### Sheets that contain vanadium screened for a target work function

Which of 12 sheets that contain vanadium has a work function of 5.28 eV, within 0.04 eV? To answer this, the work function was calculated for one candidate at a time with rev-vdW-DF2 in VASP. Listed below is the mean nearest-neighbour distance for each candidate, as known from earlier calculations.

```
candidate                           form  mean nearest-neighbour distance (Å)
VSnSe4                          2 layers                               2.5217
VWS4                            2 layers                               2.3654
VSn2Se6                     single layer                               2.5616
VGe2As                          3 layers                               2.5045
VS2                             2 layers                               2.3507
VFe2Se4                         2 layers                               2.4569
VWMoS6                          2 layers                               2.3777
VSbS4                           2 layers                               2.3879
VTe2       turned 180°, Te over a hollow                               2.7010
VTeSe                           2 layers                               2.5613
HfVTe4                      single layer                               2.7728
HfVSe4                          2 layers                               2.5571
```

For sheets that contain vanadium, earlier results indicate that the work function is mostly smaller where the mean nearest-neighbour distance is larger. This relation was used to choose candidates. The first candidate is VGe2As, with a calculated work function of 4.70 eV. Since the value is below the target, the next choice is VS2, whose mean nearest-neighbour distance is smaller at 2.3507 Å. The result is 6.18 eV. Next, VFe2Se4 is chosen, since its mean nearest-neighbour distance of 2.4569 Å lies nearest to 2.4442 Å, where a straight line through the last two results meets the target. It gives 4.96 eV. From a straight line through the two most recent results, the target corresponds to a mean nearest-neighbour distance of roughly 2.4290 Å. The nearest remaining candidate, VSbS4 (2.3879 Å), gives 5.87 eV. No crystal meeting the criterion was found. Taken together, the computed results and the search rule place the required mean nearest-neighbour distance between 2.3879 Å and 2.4569 Å, and none of the candidates not yet computed lies in this window. The nearest value obtained was 4.96 eV, for VFe2Se4.